## Screening crystals of three elements by band gap

Among 13 crystals of three elements, which one reaches a band gap of 4.159 eV, within 0.200 eV? Calculations with PBE0@PBE in GPAW 26.7.0 go through them one at a time. Before these calculations, the crystal structures were relaxed with PBE. Already known for all candidates is the mean atomic mass, listed below.

```
candidate         structure  mean atomic mass (u)
ZnCdSe2               P-4m2                 83.93
Al3GaO6                 R-3                 24.67
AlIn2N3               P-3m1                 49.77
CaBi2O4                 R3m                 74.58
AlGa2As3               C222                 65.20
Zn3CdS4                P3m1                 54.60
ZnSnO3                  R-3                 46.42
Mg2In2O5               C2/m                 39.80
KNbO3      cubic perovskite                 36.00
KMgF3      cubic perovskite                 24.08
Pb5SeS4                C2/m                124.32
GeSn5N8                  Pm                 55.59
HfGeO4                P-4m2                 52.52
```

In earlier results for crystals of three elements, a smaller band gap mostly came with a higher mean atomic mass, so the mean atomic mass serves as a guide.

First up is HfGeO4, which gives 3.101 eV. Too low, so the next pick has a lower mean atomic mass. That is Mg2In2O5, at 39.80 u, and it comes out at 4.072 eV. This is the crystal we were looking for, found after two runs.